My question here is which of 13 crystals that contain vanadium reaches a Young's modulus of 149.23 GPa, with a tolerance of 10.00 GPa. I answered it by calculating candidates one after another with PET-OMAD-S in UPET 0.3.1.

Earlier calculations provide the volume per atom of every candidate, and I collect them here.

```
candidate,structure,volume per atom (Å³)
V12CdHgGe2,Fm-3,13.76
Li4Hf2TaV,Pmm2,17.81
VPt2Si3,Pmc2_1,14.08
ZrTaV4,Cm,15.24
TaVWP3,Cm,14.24
VCu3S4,I-42m,17.21
VW3Si8,P2/m,13.18
ZrTiVN3,P-3m1,9.81
V4AgBiO12,P-1,14.87
Zr3Ti2VC6,C2/m,11.06
HfV3Si4,Pmm2,14.03
Ta2V2CN,P3m1,11.94
VWSi2Ge2,P4/mmm,13.75
```

In earlier results for crystals that contain vanadium, the volume per atom and the Young's modulus have mostly moved in opposite directions, a larger volume per atom going with a lower Young's modulus. I follow this trend in picking the next candidate.

I began with Ta2V2CN, for which the Young's modulus comes out as 243.97 GPa. Too high. The next choice is therefore VWSi2Ge2, with a larger volume per atom of 13.75 Å³. Its result is 328.77 GPa. With VWSi2Ge2 the value went the wrong way, against the expected tendency. Clearly the volume per atom does not settle the matter alone, and the search goes on. As the value is too high, I went on to VCu3S4, whose volume per atom of 17.21 Å³ is larger. The calculation gives 54.16 GPa. A straight line through the last two results puts the target at a volume per atom of about 16.01 Å³. Of the remaining candidates, ZrTaV4 comes nearest, at 15.24 Å³, and it gives 64.15 GPa. This is too low, so I turned to a crystal with a smaller volume per atom: V12CdHgGe2, whose volume per atom is 13.76 Å³. It gives 147.95 GPa. That matches the target of 149.23 GPa, and the search among the crystals is complete.